At which thickness of a film with (010) faces does the band gap of InAgS2 (Pna2_1) reach 1.58 eV, within 0.05 eV? SCAN calculations in VASP 6.6.1 answer this. Before these calculations, all structures had been relaxed with r2SCAN. The accessible settings are limited to 4.1, 8.2, 12.3 and 16.3 Å.

Starting at 12.3 Å, the value is 1.40 eV. Below the target, and with one run the way to go is unclear. The run at 4.1 Å gives 2.31 eV. The target lies between the results at 4.1 Å and 12.3 Å, so the next run is at 8.2 Å. It gives 1.61 eV. The result lies close enough to 1.58 eV, within the tolerance, and the search is complete.